## Searching crystals of space group P-3m1 for a target effective hole mass

The question here is which of 11 crystals of space group P-3m1 has an effective hole mass of 1.0 mₑ, within 0.1 mₑ. We calculate the effective hole mass one candidate at a time, with PBEsol in the unnamed plane-wave code. From earlier calculations, the band gap of every candidate is already known:

```
candidate,band gap (eV)
Hf2SnO6,2.59
LaAl2BiO6,2.13
Hf3SnPb2O9,2.11
SrPbO2,0.89
Zr3SnPb2O9,2.16
CdPb2SeS2,0.50
Ti3SnPb2O9,1.31
SrCa2As2,1.44
CaMg2Sb2,0.70
AlGaAg2O4,0.87
SrMg2F6,5.95
```

Previous results for crystals of space group P-3m1 show effective hole mass mostly increasing with band gap, so the candidates are chosen with that in mind.

The first candidate is CdPb2SeS2, and its effective hole mass comes out at 0.5 mₑ. Below target. Going to a larger band gap, we calculate SrCa2As2 (1.44 eV) and get 0.5 mₑ. We need to go up, so we try Zr3SnPb2O9, whose band gap of 2.16 eV is larger. The calculation gives 0.5 mₑ. Too low, so we pick a candidate with a larger band gap. Hf2SnO6 has 2.59 eV and gives 1.0 mₑ. That matches 1.0 mₑ within the tolerance, so this crystal is the one, found after four runs.